This page records a search among 11 crystals of space group Pm that contain selenium for an effective hole mass of 0.151 mₑ (tolerance 0.020 mₑ). Calculations were done one by one with LDA in CP2K.

For each candidate, the minimum direct gap from earlier calculations is as follows.

```
candidate   minimum direct gap (eV)
ZnCd3Se4                        0.5
In4SeS3                         1.3
Al4Te2SeS                       0.9
Ga4Te2SeS                       0.6
Sb4Se3S3                        0.9
Zr3TiSe2O6                      1.0
Mo2SeS3                         1.5
Zn5HgSe6                        0.6
Al4TeSeS2                       1.6
Ga4TeSeS2                       1.5
Zn4Te3Se                        0.8
```

For crystals of space group Pm that contain selenium, earlier results point to a pattern: a larger minimum direct gap usually comes with a larger effective hole mass. That is what I went by here.

1. First candidate: Mo2SeS3, with 0.700 mₑ.
2. Above the target, so I went to a smaller minimum direct gap. ZnCd3Se4 (0.5 eV) gives 0.158 mₑ.

This crystal is the match, and the search is finished after two runs.